Using UPET 0.3.1 at the PET-MAD-S 1.6 level, I search 13 crystals of four elements for a maximum zone-centre phonon frequency without LO shift of 653.7 cm⁻¹, with a tolerance of 20.0 cm⁻¹, calculating one candidate at a time.

Earlier calculations give the bulk modulus for each candidate, as summarised below.

```
candidate    structure  bulk modulus (GPa)
GaIn4As3N2         R3m                76.9
K2TaSbO6        P4/mmm               176.8
In3AsPN           Imm2                78.7
RuWCN           Pmn2_1               273.0
CaPb2SbP          P3m1                28.1
BaSrMg4Sb4       P-3m1                37.5
Mg2Cd4Te5Se       Pmm2                38.3
HfTa2WC4           R3m               262.1
Hf2GeSnC2         Imm2               120.0
HfWMoC2            R3m               244.8
K2ZrWS6         P4/mmm                78.8
BaSrHgAs2         P3m1                39.5
CdSnPbTe3         P3m1                41.7
```

For crystals of four elements, earlier results indicate that the maximum zone-centre phonon frequency without LO shift is mostly higher where the bulk modulus is higher. This guides my choice. I start with RuWCN, whose maximum zone-centre phonon frequency without LO shift comes out as 724.2 cm⁻¹. Since the value is too high, the next candidate should have a lower bulk modulus. I take HfWMoC2 (244.8 GPa), which yields 570.9 cm⁻¹. Following a straight line through the last two results, the target should lie near a bulk modulus of 260.0 GPa. The closest remaining candidate, HfTa2WC4 at 262.1 GPa, gives 660.5 cm⁻¹. The value agrees with 653.7 cm⁻¹ within the tolerance, so this crystal is the answer to the search.